# Matching a target shear modulus within crystals that contain gallium

The question is which of 9 crystals that contain gallium has a shear modulus of 92 GPa, within 3 GPa. The shear modulus is calculated with PET-OMAD-S in UPET, one candidate at a time. The following table gives the formation energy of the candidates. These values come from earlier calculations.

```
candidate      structure  formation energy (eV/atom)
Ga2In3Sb3As2        Imm2                     -0.1269
AlGa2In3As6         C222                     -0.2575
YSc2AlGaIn3N8         Cm                     -0.7995
Al2GaInSb2P2          Cm                     -0.1896
Ga5InAs6            P3m1                     -0.2732
Ga4SbPN2           I-42m                     -0.0728
Al5Ga2Sb2As5         R3m                     -0.3169
Ti4AlGaC2          P-3m1                     -0.7967
AlGa3InN5             P1                     -0.6396
```

For crystals that contain gallium, earlier results link the formation energy to the shear modulus. A higher formation energy mostly means a lower shear modulus. Candidates are chosen accordingly.

YSc2AlGaIn3N8 is calculated first. It gives 101 GPa.

Too high. The next pick is AlGa3InN5, whose formation energy is higher, at -0.6396 eV/atom. It gives 86 GPa.

Since the value is too low, Ti4AlGaC2 follows. Its formation energy of -0.7967 eV/atom is lower. The calculation gives 100 GPa.

After three runs, the search is closed without a result. By the guiding rule and the values obtained, the wanted crystal should have a formation energy between -0.7967 eV/atom and -0.6396 eV/atom. No remaining candidate has a formation energy in that range. The nearest value came from AlGa3InN5, at 86 GPa.